A chosen effective electron mass sought among crystals that contain sulfur

A crystal with an effective electron mass of 0.075 mₑ, within 0.010 mₑ, was sought among 12 crystals that contain sulfur. The effective electron mass was calculated for one candidate after another with PBE+D3(BJ) in ABINIT.

From earlier calculations, the following values of band gap are available for the candidates:

| candidate | band gap (eV) |
|---|---|
| Al4Te2SeS (Cm) | 0.77 |
| In3Se2S (Cm) | 0.44 |
| In2SeS (P-3m1) | 0.56 |
| Ga4Te2SeS (Cm) | 0.54 |
| AlGaIn4Se3S3 (Cm) | 1.30 |
| Ga4TeSe2S (R3m) | 0.37 |
| BeS (wurtzite) | 3.57 |
| SiSnS4 (P2/m) | 0.55 |
| Al2Ga2Te2SeS (P3m1) | 0.72 |
| Al3GaTe2SeS (P3m1) | 0.69 |
| In4Te2SeS (Cm) | 0.33 |
| Al3Ga5S8 (P3m1) | 1.20 |

Earlier results for crystals that contain sulfur show that those with a larger band gap mostly have a larger effective electron mass, and this was used to guide the choice of candidates.

The search was started with In3Se2S, which gave 0.087 mₑ.

Too high a result was obtained, and the next candidate, Ga4TeSe2S, was picked for its smaller band gap of 0.37 eV. Its result is 0.121 mₑ.

For Ga4TeSe2S, the result went the wrong way, which shows that the band gap does not decide everything. The search was continued from there. To bring the result down, In4Te2SeS was taken next, as its band gap of 0.33 eV is smaller. It gave 0.076 mₑ.

This lies within the tolerance, and the search was stopped after three runs, with this crystal as the result.